The question is which of 10 crystals of space group Cmmm reaches a net spin moment per atom of 1.1 μB, give or take 0.1 μB. Each candidate gets its own PBEsol calculation in VASP 6.6.1.

Here is the mean nearest-neighbour distance of each candidate, from earlier calculations:

| candidate | mean nearest-neighbour distance (Å) |
|---|---|
| MnAg3 | 2.8321 |
| Mn6AlGa | 2.5348 |
| MnNi7 | 2.4487 |
| MnMoO4 | 1.9054 |
| Fe2NiPt | 2.5624 |
| MnWMoB2 | 2.1279 |
| FePd3 | 2.6984 |
| VW3O8 | 1.9544 |
| Cr2MoO9 | 1.8049 |
| MnFe3 | 2.4009 |

So to pick the next candidate, we lean on what earlier results show for crystals of space group Cmmm: those with a larger mean nearest-neighbour distance mostly have a larger net spin moment per atom.

First up is MnWMoB2: 0.4 μB. This is too low. A crystal with a larger mean nearest-neighbour distance is next. This is Mn6AlGa, with a mean nearest-neighbour distance of 2.5348 Å. It gives 0.4 μB. Too low. Next is FePd3, whose mean nearest-neighbour distance is larger at 2.6984 Å, and it gives 1.0 μB. So this is the crystal we were looking for.